Task: set the strain along [001] under uniaxial stress so that the volume per atom of W3MoO12 (Pmm2) is 13.675 Å³, within 0.030 Å³. Method: PBEsol. Program: VASP. Runs are possible only at -3, -1.5, 0, +1.5 and +3 %.

The first run, at 0 %, gives 13.933 Å³. The value so far is too high. Since stretching a crystal usually gives it more volume, the next setting is -3 %. It gives 13.664 Å³. The target 13.675 Å³ is met within the tolerance. The search ends here.